Among 11 crystals that contain silicon, one is sought whose mean nearest-neighbour distance equals 1.81 Å to within 0.02 Å. Calculations with AM05 in SIESTA are made for a single candidate at a time. For each candidate, the mean atomic mass is available in advance, as follows.

| candidate | structure | mean atomic mass (u) |
|---|---|---|
| Pt4RuMoSi6 | Pm | 95.5 |
| SiPbO4 | Pmn2_1 | 49.9 |
| Zr4SiN3 | P2/m | 54.4 |
| ZrHfSiGeO8 | Pmmm | 41.5 |
| HfSi6Ge3C4 | R3m | 43.8 |
| SiO2 | rutile | 20.0 |
| Lu2CdSiO6 | R-3 | 58.6 |
| Si4GeSn | C222_1 | 50.6 |
| Li2SiN2 | I4/mmm | 14.0 |
| SiGe5C2 | R3m | 51.9 |
| NiSi | P2_13 | 43.4 |

For crystals that contain silicon, previous results indicate that the mean nearest-neighbour distance is mostly larger where the mean atomic mass is higher, and the search makes use of this.

A first calculation, for Zr4SiN3, returns 2.29 Å.

Since the result is above the target, Li2SiN2 is chosen next for its lower mean atomic mass of 14.0 u. Its result is 1.81 Å.

This is the crystal that was sought, and the search ends here.